Here the lattice parameter a of ZrC (rock salt) should come out at 4.64 Å, within 0.01 Å. The unknown is the share of C replaced by N. We search for it with PET-OMAD-S runs in UPET 0.3.1. The available settings are 0, 25, 50, 75 and 100 %. No others can be run.

A first calculation at 50 % gives 4.61 Å. This falls short of the target. One result alone does not show the direction, so the next run is at 0 %. It returns 4.67 Å. A linear estimate from the last two points puts the target near 25 %. We run at 25 %, the closest setting on offer, and get 4.64 Å. This meets the target of 4.64 Å. We stop here.